# Target surface energy for SrSi (Cmcm): search over thickness of a film with (001) faces

For SrSi (Cmcm), we look for the thickness of a film with (001) faces at which the surface energy equals 0.661 J/m² to within 0.006 J/m². Each run uses PBE in SIESTA. The setting can take the values 6.1, 8.1, 10.1 and 12.2 Å, and runs at intermediate settings are not possible.

A first run at 10.1 Å yields 0.692 J/m². Too high, but a single run does not tell us the direction. At 6.1 Å the result is 0.793 J/m². The last step went the wrong way, so the next run is at 12.2 Å, on the other side. It gives 0.664 J/m². With this, the target is met and the search is complete.

All runs so far are collected below in the order they were carried out.

| thickness (Å) | surface energy (J/m²) |
|---|---|
| 10.1 | 0.692 |
| 6.1 | 0.793 |
| 12.2 | 0.664 |